Sought: a crystal among 12 crystals of three elements whose density is 10.84 g/cm³, within 0.30 g/cm³. The density is obtained with SevenNet-l3i5 in SevenNet 0.13.0, for one candidate at a time.

The mean atomic mass of each candidate is already known and is listed below.

```
candidate,structure,mean atomic mass (u)
Zn2CuAu,Heusler,98
CoNi2Pd,F-43m,71
AlAuTe2,I-42d,120
AlIn3As4,Pmm2,84
MgSiO3,P2_1/c,20
Mg14AgSb,P-6m2,36
ZrAlGa2,Heusler,64
NaCuO2,Cmc2_1,30
LaAgO2,P6_3/mmc,70
Rb2SnF6,P-3m1,45
TlFeCo2,Heusler,95
Co2Ni5Pt,P4/mmm,76
```

For crystals of three elements, earlier results indicate that the mean atomic mass and the density mostly rise together. Candidates were therefore chosen on this basis.

1. Rb2SnF6 is calculated first. A density of 4.10 g/cm³ is obtained.
2. The last value lies below the target. Moving to a higher mean atomic mass, Zn2CuAu (98 u) is calculated, and 10.99 g/cm³ is obtained.

The target 10.84 g/cm³ is thereby met, so this crystal was taken as the one looked for.